### Finding the biaxial strain in the (001) plane that gives Ga2SbP (P-4m2) a chosen maximum zone-centre phonon frequency without LO shift

At which biaxial strain in the (001) plane does the maximum zone-centre phonon frequency without LO shift of Ga2SbP (P-4m2) reach 304 cm⁻¹, within 1 cm⁻¹? This section answers the question with PBEsol calculations in ABINIT. The runs can only be made at the following settings: 0, +1, +2 and +3 %.

The search begins with a run at 0 %, which gives 322 cm⁻¹.

The first run was made at an extreme setting, and the result was above the target. This leaves settings on one side only. We therefore try +1 % next and obtain 316 cm⁻¹.

Following a straight line through the last two points, the target should lie near +3.0 %. So the next run is at +3 %, the closest setting, and gives 304 cm⁻¹.

Since this is close enough to 304 cm⁻¹, the search is complete.